The search covers 12 crystals of three elements. For each candidate, UPET calculates the maximum zone-centre phonon frequency without LO shift with PET-MAD-S 1.6. The target is 366.6 cm⁻¹, with a tolerance of 10.0 cm⁻¹.

Earlier calculations give the bulk modulus for every candidate. They are listed below.

| candidate | bulk modulus (GPa) |
|---|---|
| TiGeC2 (P6_3mc) | 161.16 |
| Ga2InSb3 (I-4m2) | 45.39 |
| TaAl6W (P4/mmm) | 137.02 |
| CsCdF3 (cubic perovskite) | 62.13 |
| ZrPtSi (Pnma) | 164.90 |
| InBiN2 (P4/mmm) | 151.49 |
| Hf2CN (P4/mmm) | 223.68 |
| Cd3SbAs (Cmme) | 44.77 |
| BaSrF4 (R-3m) | 66.14 |
| CuAg2Sn (Pmmn) | 90.26 |
| Ti3Cu2W (P4/mmm) | 135.10 |
| Al2SbP (P3m1) | 62.88 |

Among crystals of three elements, a higher bulk modulus mostly goes with a higher maximum zone-centre phonon frequency without LO shift. The search uses this to choose the next candidate.

The search begins with Hf2CN, which gives a maximum zone-centre phonon frequency without LO shift of 518.5 cm⁻¹. This result is too high. The next candidate therefore has a lower bulk modulus. It is ZrPtSi, with a bulk modulus of 164.90 GPa. Its result is 365.7 cm⁻¹. The sought crystal has been found. No further candidates are checked.